### Setting the transverse strain of ReMoSe2S2 (P-6m2) by strain along [1-100] under uniaxial stress

This search uses PBE+D3(BJ) in VASP 6.6.1 to find out at which strain along [1-100] under uniaxial stress the transverse strain of ReMoSe2S2 (P-6m2) comes to 0.114 %, within 0.020 %. For this, the options are -1, -0.5, +0.5 and +1 %, with nothing outside that list.

We start at +1 %, which gives -0.220 %.

The current value is too low. It is known that a crystal that is stretched in one direction usually shrinks across it, so -0.5 % is the sensible next setting. It gives 0.110 %. That falls within tolerance, which finishes the search in two runs.